**The mean nearest-neighbour distance of AlAs (zinc blende) as a function of thickness of a film with (110) faces**

The question is at which thickness of a film with (110) faces the mean nearest-neighbour distance of AlAs (zinc blende) reaches 2.4521 Å, within 0.0010 Å. Calculations with MACE-MPA-0 in MACE answer it. Calculations are available only at 4, 8, 12 and 16.1 Å, so the answer must be chosen from these settings.

The first run, at 8 Å, gives 2.4476 Å.
With the value below the target and no slope available from one run, a second run is made at 4 Å, giving 2.4324 Å.
The change took the value further from the target, so the next setting, 16.1 Å, lies on the other side. It yields 2.4560 Å.
The runs at 8 Å and 16.1 Å fall on either side of the target. A run at 12 Å, lying between the two, gives 2.4516 Å.
The target of 2.4521 Å is thereby reached within the tolerance, after four runs in total.